Which of 14 crystals that contain copper has a formation energy of -0.205 eV/atom, within 0.030 eV/atom? To find out, I calculated the formation energy with LDA in SIESTA 5.4.2 for one candidate after another.

Here are the candidates with their mean nearest-neighbour distance, as found in earlier calculations:

```
candidate            mean nearest-neighbour distance (Å)
CuPdO2 (R-3m)                                      1.932
AlCuO2 (R3m)                                       1.808
TiCu (WC type)                                     2.604
CoCuRhIr (P3m1)                                    2.532
Al2CuAgTe4 (Ama2)                                  2.571
SrCu2Ge2 (I4/mmm)                                  2.582
MgCuPCl (R3m)                                      2.366
Cu2HgSiTe4 (Pmn2_1)                                2.563
ZnCu3S4 (P-43m)                                    2.227
In3CuP2Te2 (P-4m2)                                 2.540
NiCuPdSn (Pmmm)                                    2.626
CuAgRu (P3m1)                                      2.596
CuRh2Se4 (spinel)                                  2.403
Ni3CuSn2 (P6/mmm)                                  2.511
```

In my earlier results for crystals that contain copper, those with a larger mean nearest-neighbour distance mostly also have a higher formation energy. I used this to guide the choice, but only within crystals that contain copper.

For the first candidate, MgCuPCl, I obtained -0.753 eV/atom.

To bring the value up, I turned to a crystal with a larger mean nearest-neighbour distance. That was NiCuPdSn, at 2.626 Å, which gave -0.213 eV/atom.

Since this result is within the tolerance, I stopped here. This is the crystal the search was for.